### How the pressure can be chosen to give In4SeS5 (C2) a required lattice parameter c

In this example we ask at which pressure the lattice parameter c of In4SeS5 (C2) reaches 7.23 Å, within 0.01 Å. We answer the question with calculations using PBE in SIESTA. In the present case, a calculation can be run at 0, 1, 2 and 4 GPa only.

We begin at 0 GPa and obtain 7.27 Å. The value so far is too high. We know that pressure usually shortens the lattice parameters, so the next setting to try is 2 GPa. It gives 7.19 Å.

A straight line through the last two results reaches the target at about 1.0 GPa. The nearest available setting is 1 GPa, which gives 7.23 Å. Since this value is close enough to the target of 7.23 Å, the search is complete. It took three runs.